**Which pressure gives Cd3Te2Se (Imm2) the band gap I wanted**

At what pressure does Cd3Te2Se (Imm2) reach a band gap of 0.800 eV, within 0.020 eV? I worked it out with PBEsol calculations in GPAW 26.7.0. I can only run the calculations at 0, 2, 4 and 8 GPa, so the answer has to come from one of those settings.

I started at 0 GPa and got 0.495 eV. A run at one limit of the range gave a value that is too low. The search can only move inward from there. Next comes 4 GPa, with a result of 0.671 eV.

From a linear estimate on the last two runs, the target should be at about 6.9 GPa. I went with 8 GPa, the nearest option, and it gives 0.808 eV. That is within the tolerance, so I stopped there.